For Pb4SeS3 (Pm-3m), the goal is a minimum direct gap of 0.33 eV within 0.01 eV, and PBE calculations in Quantum ESPRESSO are used to find the biaxial strain in the (001) plane that achieves it. Only the settings -1.2, 0, +1.2 and +2.4 % were available for the calculations, and any answer must be drawn from them.

Starting at +2.4 %, the calculation returns 0.50 eV.
With the first run at a limit of the range and its value too high, the search could move in one direction only. It turned next to +1.2 %, and the result was 0.47 eV.
Continuing in the same direction, a run at 0 % gives 0.42 eV, since the last step had not gone far enough.
From the last two runs, a linear estimate puts the target at roughly -2.2 %. At -1.2 %, the closest setting available, the result is 0.33 eV.
This lies within the tolerance, so the search ends here.